Among 13 crystals that contain silver, a crystal with an elastic constant C13 of 39.1 GPa within 2.0 GPa is sought. The candidates are calculated one after another with SevenNet-0 in SevenNet. As a starting point, the formation energy of each candidate, as determined in earlier calculations, is shown below.

| candidate | structure | formation energy (eV/atom) |
|---|---|---|
| ScAgF4 | R-3m | -2.8846 |
| CaAg2SiO4 | I-42m | -1.8110 |
| NiCu2Ag | P4mm | 0.1027 |
| MgAg2SiS4 | I-4 | -0.6501 |
| AlAgSeO | R3m | -1.0980 |
| Ag2HgGeSe4 | I-42m | -0.2232 |
| Ag5Au4 | I4/mmm | -0.0488 |
| Zr2Cu3Ag | P3m1 | 0.1994 |
| CuAg2Sn | P3m1 | 0.1279 |
| Al5Ag2 | R-3m | 0.0000 |
| Cd4Ag5 | I4/mmm | -0.0590 |
| Ni2CuAg3Sn2 | P-4m2 | 0.0129 |
| Zr6Ga2Ag | P-62m | -0.2428 |

For crystals that contain silver, it is known from earlier results that the elastic constant C13 is mostly higher where the formation energy is higher. This relation served as a guide in the search.

A value of 94.0 GPa is found for the first candidate, Ni2CuAg3Sn2. To lower the result, a crystal with a lower formation energy is selected: CaAg2SiO4 (-1.8110 eV/atom). Its calculation yields 39.1 GPa. This crystal is therefore the one that was sought, and the search was concluded after two runs.